## A crystal with a given formation energy among crystals that contain magnesium

Search over 17 crystals that contain magnesium for a formation energy of −2.363 eV/atom within 0.090 eV/atom. Method: SevenNet-0 in SevenNet, one candidate per run. Known volumes per atom of the candidates, from earlier calculations:

```
candidate        structure  volume per atom (Å³)
MgCu2          cubic Laves                14.442
MgZnGa4N4F4          F-43m                12.451
MgNb2Se6          P4_2/mnm                25.017
Mg3ZnO4               Cmmm                 9.786
Mg3Si2Ge2SnN8           P1                12.232
MgHg3Se2S2            Amm2                27.975
MgZn5O6               P31m                12.381
MgZnCd2O4              R3m                14.606
Mg4HgTe5               I-4                35.008
MgZn3Se4              P3m1                24.465
Mg5Cd2O7              C2/m                10.900
CaMg2             P6_3/mmc                28.388
Sr2MgGe2O7         P-42_1m                15.331
Mg2ZrTiO6           P4/mmm                12.818
MgAl5                 C2/m                17.399
YMgIr                 Imma                20.153
MgBeO2                P3m1                 9.597
```

For crystals that contain magnesium, earlier results link a larger volume per atom mostly to a higher formation energy. The next candidate is picked accordingly.

MgBeO2 comes first and yields −2.537 eV/atom.

Too low. Next is Mg3Si2Ge2SnN8, whose volume per atom is larger (12.232 Å³). Result: −0.661 eV/atom.

The last two results, joined by a straight line, point to a volume per atom near 9.841 Å³. Mg3ZnO4, at 9.786 Å³, comes nearest and gives −2.385 eV/atom.

So this crystal is the one sought.